Searching among crystals of three elements for a given effective hole mass

We are given 14 crystals of three elements and wish to find one whose effective hole mass lies within 0.080 mₑ of 0.406 mₑ. The effective hole mass is computed for a single candidate at a time, with r2SCAN in VASP. All geometries were taken from earlier relaxations with LDA.

The table below gives the band gap of each candidate, taken from earlier calculations.

\begin{tabular}{lr}
\hline
candidate & band gap (eV) \\
\hline
Si3GeO8 (C2/m) & 4.98 \\
GaIn2Sb3 (Imm2) & 0.30 \\
Ge2N2O (Cmc2\_1) & 3.37 \\
Ga2AsP (P3m1) & 1.13 \\
AlIn3O6 (R3) & 2.60 \\
ScGaO3 (P6\_3/mmc) & 3.70 \\
AlPO4 (C222\_1) & 6.38 \\
Li7TaO6 (R3) & 5.08 \\
GaInO3 (P6\_3/mmc) & 2.39 \\
BaSnS2 (P2\_1/c) & 2.00 \\
MgSiO3 (C2/m) & 5.55 \\
GaIn2P3 (Cc) & 1.60 \\
NbIrS (Pmn2\_1) & 0.55 \\
WSb2O6 (Aea2) & 1.31 \\
\hline
\end{tabular}

Among crystals of three elements, a larger band gap has mostly gone with a larger effective hole mass in earlier results, and this guides which candidate to try.

Starting with GaInO3, the calculation gives 1.605 mₑ. The result is above the target. The next candidate should have a smaller band gap, and GaIn2Sb3, at 0.30 eV, gives 0.053 mₑ. The straight line through the last pair of results reaches the target at a band gap of about 0.78 eV. We therefore take NbIrS, whose band gap is 0.55 eV, and find 0.433 mₑ. This is the crystal we were looking for, so the search ends here.